Task: find the biaxial strain in the (001) plane at which the density of Si2Ge3Sn5 (Cm) reaches 4.978 g/cm³, within 0.005 g/cm³. Calculations use PET-OMat-S in UPET. The search is confined to -0.5, 0, +0.5 and +1 %, since runs are possible at these settings only.

Starting at +1 %, the result is 4.880 g/cm³. The result so far is too low, and stretching a crystal usually lowers its density. On that basis the search continues with 0 %, which returns 4.945 g/cm³.

A straight line through the two latest points meets the target near −0.51 %, so −0.5 % is chosen. Result: 4.978 g/cm³. The search ends here, since the result is close enough to the target. Total: three runs.

All runs from this section are given below in order of execution.

```
strain (%)  density (g/cm³)
1                     4.880
0                     4.945
−0.5                  4.978
```